## Finding the pressure that gives Ni4Ag5Sn3 (P3m1) its target mean nearest-neighbour distance

At which pressure does the mean nearest-neighbour distance of Ni4Ag5Sn3 (P3m1) hit 2.6575 Å, within 0.0020 Å? We find out by running PET-OMat-S calculations in UPET. The settings available for runs are 0, 1.5, 3, 4.5 and 6 GPa, and only those.

First up is 0 GPa, giving 2.6673 Å. So far the result is too high. We know that pressure usually brings the atoms closer together, so that points to 3 GPa as the next setting. It gives 2.6485 Å. From the last two runs, a linear estimate lands at about 1.6 GPa. The closest setting we can use is 1.5 GPa. Result: 2.6575 Å. Close enough to the target of 2.6575 Å, so we are done after three runs.